The target is a density of 5.127 g/cm³ for MgGa2GeN4 (Pmm2), with a tolerance of 0.009 g/cm³, and the setting to be varied is the biaxial strain in the (001) plane. The calculations are done with PET-MAD-S 1.6 in UPET. The calculations are possible at the settings -2, -1, 0, +1 and +2 % and at no others.

The initial run is made at 0 % and gives 5.213 g/cm³.
Stretching a crystal usually lowers its density, as is known from physics. With the current value too high, this fixes the side on which the next setting lies, and +1 % was therefore run. Its result was 5.168 g/cm³.
The last two runs define a straight line that crosses the target at about +1.9 %. Of the available settings, +2 % is closest, and it yields 5.126 g/cm³.
With this result the target of 5.127 g/cm³ is met within the tolerance, and the search ends.